# On the pressure required for a specified mean nearest-neighbour distance in Th2BiN2 (I4/mmm)

Calculations with optB86b-vdW in VASP 6.6.1 are used to find the pressure at which the mean nearest-neighbour distance of Th2BiN2 (I4/mmm) matches 2.6080 Å, with a tolerance of 0.0020 Å. Runs were possible at 0, 1, 2 and 4 GPa only, and the discussion below is confined to these settings.

The first calculation, at 2 GPa, gives 2.5915 Å.

At 1 GPa, the calculation gives 2.5995 Å. This setting was selected because the preceding value was too low and because pressure usually brings the atoms closer together.

Linear estimation from the two latest runs suggests a setting of about −0.1 GPa. The nearest available choice, 0 GPa, is calculated next and yields 2.6080 Å.

The result agrees with the target of 2.6080 Å to within the tolerance, so no further runs are required.